This entry determines the pressure at which InAg3 (Cu3Au type) attains a volume per atom of 15.5 Å³, within a tolerance of 0.1 Å³. The calculations use PBEsol and were run in VASP. The available settings are restricted to 0, 5, 10, 15 and 20 GPa, and no intermediate values can be computed.

A first calculation at 0 GPa yields 17.7 Å³. The value obtained so far is too high. Since pressure lowers the volume per atom, the next run is made at 10 GPa, which gives 16.4 Å³. On a linear estimate from the preceding two runs, the target should be met near 16.9 GPa. The next run is at 15 GPa, the nearest setting available, and gives 15.9 Å³. According to a straight line through the last two points, the target lies at about 19.0 GPa. Of the available settings, 20 GPa is nearest. It yields 15.5 Å³. This value lies within the tolerance, so no further runs are needed.

For reference, every run is collected below in the order of execution.

```
pressure (GPa)  volume per atom (Å³)
0                               17.7
10                              16.4
15                              15.9
20                              15.5
```